For YSc4N5 (Immm), the share of Sc replaced by Al is varied until the lattice parameter c reaches 15.255 Å within 0.060 Å. All runs use PET-MAD-S 1.6 in UPET 0.3.1. The set of permitted settings is limited to 0, 25, 50, 75 and 100 %.

A first calculation at 50 % gives 15.616 Å. Too high, but a single run cannot show which way to move. The second run, at 75 %, yields 15.266 Å. The target of 15.255 Å is met within the tolerance after two runs.